The target is a minimum direct gap of 1.826 eV, within 0.200 eV. There are 16 crystals that contain gallium to choose from. Candidates are calculated one by one, using HSE06@PBE in GPAW 26.7.0. A separate method was used for the structures. They were relaxed with PBE first.

Each candidate comes with a known mean atomic mass. The values are listed here.

| candidate | structure | mean atomic mass (u) |
|---|---|---|
| CaGa4O7 | C2/c | 35.9 |
| AlGa3In2N6 | Cm | 45.8 |
| Ga4GeO8 | C2/m | 36.9 |
| AlGaBSb3 | C222_1 | 78.8 |
| AlGaBAs3 | P3m1 | 55.4 |
| CaYGaO4 | I4mm | 37.5 |
| Al3Ga3AsP5 | Pmm2 | 43.3 |
| Ga2O3 | P-3m1 | 37.5 |
| LiGaO2 | Pna2_1 | 27.2 |
| GaInAsP | Pmm2 | 72.6 |
| Al3GaB2P6 | Cm | 29.8 |
| GaBO3 | R-3c | 25.7 |
| Al8GaInAs10 | Cm | 57.5 |
| GaInBi2O6 | P-6m2 | 69.8 |
| BaGa2As2 | P2_1/c | 85.3 |
| Al2GaPN2 | P2_1 | 30.4 |

For crystals that contain gallium, earlier results link two properties. When the mean atomic mass is higher, the minimum direct gap is mostly smaller. The search follows this trend.

The first calculation is for GaInBi2O6. It gives a minimum direct gap of 3.067 eV.

The result is above the target. A crystal with a higher mean atomic mass is needed. BaGa2As2 has a mean atomic mass of 85.3 u, and it gives 1.785 eV.

That is close enough to 1.826 eV. So this crystal is the answer. It took two runs.